Among 11 crystals that contain rubidium, we look for a minimum direct gap of 5.47 eV within 0.10 eV, running HSE06@PBE calculations in GPAW 26.7.0 for one candidate at a time. These calculations start from structures that we relax beforehand with PBEsol. For every candidate, the mean atomic mass is known in advance. The table lists it.

```
candidate   structure  mean atomic mass (u)
Cs3RbBr4        Im-3m                100.48
Rb2PdF6         Fm-3m                 43.48
Rb2S3N2O3          Pm                 34.31
RbKBrF           Pmmm                 55.87
Rb2TlBiCl6      Fm-3m                 79.70
Rb2TeCl6        Fm-3m                 56.80
CsRbPtCl6       F-43m                 69.57
Rb2HgSnTe4      I-42m                125.08
Rb5AgTe3        P-62m                102.00
RbTaO3           C2/m                 62.88
RbInTe2        I4/mcm                113.87
```

Earlier results for crystals that contain rubidium show that those with a higher mean atomic mass mostly have a smaller minimum direct gap, and this guides the choice.

We start with RbInTe2, which gives 2.08 eV. The result is too low, so we move to a crystal with a lower mean atomic mass: RbKBrF, with 55.87 u. It gives 5.82 eV. By linear estimate from the last two results, the target lies near a mean atomic mass of 61.30 u. The closest remaining candidate, RbTaO3 at 62.88 u, gives 5.50 eV. The result identifies this crystal as the one sought, which completes the search.